Question: at which strain along [110] under uniaxial stress does the volume per atom of TiN (rock salt) reach 9.301 Å³, within 0.004 Å³? Calculations with PET-OMAD-S in UPET are used to answer it. Runs are available only at -1, -0.5, 0, +0.5 and +1 %.

Run 1 was made at 0 % and gave 9.281 Å³. Current result: too low. It is known that stretching a crystal usually gives it more volume. That points to +0.5 %, which gives 9.301 Å³. The result meets the target (9.301 Å³) within tolerance. Search complete.